Among 12 crystals of four elements, the aim is to find one with a band gap of 2.797 eV, within 0.200 eV, by calculating the band gap with mBJ in VASP for one candidate after another. All structures had first been relaxed with PBE.

Listed below is the mean atomic mass of every candidate, which is known in advance.

```
candidate    structure  mean atomic mass (u)
Al2SiGeO7           Cm                    24
Al2GaInS6           R3                    43
In4SbAs2P        P-42m                    95
Zn2Cd5HgSe8       P3m1                    95
Mg2ZnCdO4       P4/mmm                    36
ZrSiN2O             Cc                    33
Ba2TiPbO6        Fm-3m                    63
V4Co4Si3Sn       P-43m                    54
Li2Be2CS          P4mm                    13
ScAlGaN3          Cmcm                    31
AlGa2InO6           R3                    38
Zr2SiSnO8        I-4m2                    38
```

Since earlier results for crystals of four elements show a higher mean atomic mass mostly going with a smaller band gap, the candidates are chosen accordingly. The search starts with Zn2Cd5HgSe8, which gives 1.282 eV. The value falls short, so the choice falls on a lower mean atomic mass: Ba2TiPbO6 (63 u) yields 1.720 eV. That is too low, so a crystal with a lower mean atomic mass comes next: Al2GaInS6, whose mean atomic mass is 43 u. It gives 2.388 eV. By a linear estimate from the last two results, the target corresponds to a mean atomic mass of about 31 u. The closest remaining candidate, ScAlGaN3 at 31 u, gives 2.789 eV. The crystal thus meets the target within the tolerance, and the search ended.